**The density of CoNiRuSi6 (Imm2) as a function of pressure**

For CoNiRuSi6 (Imm2) I wanted the pressure at which the density reaches 5.42 g/cm³, within 0.02 g/cm³. I searched for it with PET-OMat-S calculations in UPET 0.3.1. The available settings are 0, 4, 8 and 16 GPa. No runs are possible between or beyond these values.

The search began at 0 GPa, with a result of 5.17 g/cm³.

At this point the result was too low. It is known that pressure raises the density, and that told me which side to search on. The next setting was 4 GPa, with a result of 5.29 g/cm³.

A straight line through the last two runs reaches the target at about 8.3 GPa. The nearest setting available is 8 GPa, and it gave 5.42 g/cm³.

Since this lies within the tolerance, no further runs were needed. The search took three runs in total.